## Finding a crystal with a given shear modulus among crystals that contain sodium

This search asks which of 13 crystals that contain sodium reaches a shear modulus of 16.75 GPa, within 0.70 GPa. We use SevenNet-0 in SevenNet and calculate one candidate at a time.

Before starting, it helps to look at the volume per atom of the candidates, which earlier calculations have already provided.

| candidate | structure | volume per atom (Å³) |
|---|---|---|
| ThNa2F6 | P-62m | 13.619 |
| NaFeAsO4 | Pnma | 12.999 |
| Na2TaNbO6 | Amm2 | 17.233 |
| Na3ICl2 | C2/c | 26.971 |
| Na3BrCl2 | P-6m2 | 24.759 |
| NaLaCd4P4 | P2/m | 23.299 |
| Na3TiCo2O6 | C2/m | 10.799 |
| NaLi3I4 | Pm-3m | 29.256 |
| NaSbSe2 | R-3m | 26.614 |
| Na2Hf3Cl8 | R-3m | 23.211 |
| Na2PtC2 | P-3m1 | 18.830 |
| Na2Li2TeSe | R3m | 25.553 |
| Na2Ag2TeSe | P4mm | 24.375 |

A useful guide here comes from earlier results for crystals that contain sodium. In these, a larger volume per atom is mostly found together with a lower shear modulus, and we chose candidates accordingly. Our first choice is Na2Li2TeSe, with a calculated shear modulus of 8.69 GPa. That lies below the target, so we move to Na2PtC2, which has a smaller volume per atom of 18.830 Å³. The calculation gives 19.57 GPa. We need to bring the value down, so the next crystal should have a larger volume per atom. We pick Na2Hf3Cl8 (23.211 Å³) and get 16.36 GPa. This is the crystal we were looking for, so the search ends here after three runs.